Which strain along [111] under uniaxial stress puts the mean nearest-neighbour distance of InP (zinc blende) at 2.5504 Å, within 0.0005 Å? Calculations with PBEsol in ABINIT 10.8.3 settle it. Runs are only available at -2, -1, 0, +1 and +2 %.

The first run, at -2 %, gives 2.5260 Å. Since stretching a crystal usually moves its atoms apart and the value so far is too low, 0 % is the next setting to try. It gives 2.5467 Å. Correct direction, too small a step. Next run at +1 %: 2.5490 Å. The last two runs, joined by a straight line, put the target near +1.6 %. The closest available, +2 %, gives 2.5515 Å. The target of 2.5504 Å lies between the results for +1 % and +2 %, which are adjacent settings, yet neither is within the tolerance. +2 % comes closest at 2.5515 Å. Linear interpolation puts the crossing near +1.6 %.